The effective hole mass of 14 crystals of three elements is calculated one candidate at a time, with LDA in GPAW 26.7.0, until one reaches 1.148 mₑ within 0.040 mₑ. The crystal structures had been relaxed with PBE+D3(BJ) before these calculations. For each candidate, the band gap from earlier calculations is:

```
candidate  structure  band gap (eV)
ScAuBr4         C2/m          0.655
BiClO         P4/nmm          2.477
Ga5InTe6          Cm          0.591
Hf3SeS5         P3m1          0.316
ZnSnS2            Cm          0.950
AlHO2         Cmc2_1          5.284
B2PN           P-6m2          0.334
HfTiI8            P2          0.937
NbSe2Br2        C2/m          0.511
B2PN            Pmm2          0.363
Sb4Te3Se3         Pm          0.502
HgPb2I6         P3m1          1.208
BiSbI6          P312          1.762
Au2WS4         P-42m          0.656
```

Among crystals of three elements, those with a larger band gap have mostly had a larger effective hole mass in earlier results, and the search uses this.

Starting with B2PN (P-6m2) gives an effective hole mass of 0.103 mₑ.

The value lies below the target, so BiClO is chosen for its larger band gap, 2.477 eV. It yields 1.120 mₑ.

This is within the tolerance, and the search stops at this crystal after two runs.